# The biaxial strain in the (0001) plane at which Ta2Zn4O9 (P-3c1) reaches a given volume per atom

Search for the biaxial strain in the (0001) plane that brings the volume per atom of Ta2Zn4O9 (P-3c1) to 10.43 Å³, within 0.01 Å³. The values are calculated with LDA in VASP. The calculations can be done at -1.5, -1, -0.5 and 0 % and at no other setting.

The search begins at 0 %, with a result of 10.60 Å³. Because stretching a crystal usually gives it more volume and the current value is too high, the next setting to try is −1 %. This yields 10.49 Å³. The last two runs define a straight line. It hits the target near −1.55 %. The run at −1.5 %, the nearest setting, gives 10.43 Å³. The tolerance is met. The search stops here.